Among 11 crystals that contain nickel, the search looks for one with a basal-plane product of resistivity and mean free path of 9.142 ×10⁻¹⁶ Ω m², within 0.400 ×10⁻¹⁶ Ω m². Each candidate is calculated separately with PBEsol in VASP. Earlier calculations give the volume per atom of each candidate, listed below.

```
candidate,structure,volume per atom (Å³)
NiRhRu,I4mm,12.500
MnCoNiPd,P4mm,12.258
NiCu3Pt,P3m1,13.157
InCo2Ni,I4/mmm,12.529
InNiCu,I4mm,13.864
KNi2Se2,I4/mmm,19.269
NiRuGe,P4/nmm,12.844
Co2NiRh,P4/mmm,11.348
TiAl3Ni2,P-3m1,13.299
NiRu,P4/mmm,11.912
TiNi2Cu,R3m,11.883
```

Earlier results for crystals that contain nickel show that those with a larger volume per atom mostly have a larger basal-plane product of resistivity and mean free path. The search uses this to choose the next candidate.

For TiNi2Cu, the first candidate, the result is 6.120 ×10⁻¹⁶ Ω m².

The result lies below the target. Next is TiAl3Ni2, whose volume per atom of 13.299 Å³ is larger, and the calculation gives 13.891 ×10⁻¹⁶ Ω m².

The last two results define a straight line that meets the target at a volume per atom of about 12.434 Å³. The nearest remaining candidate, NiRhRu at 12.500 Å³, yields 4.488 ×10⁻¹⁶ Ω m².

Drawing a straight line through the last two results places the target near a volume per atom of 12.895 Å³. Next is NiRuGe (12.844 Å³), which gives 9.099 ×10⁻¹⁶ Ω m².

That is within the tolerance, which ends the search with this crystal.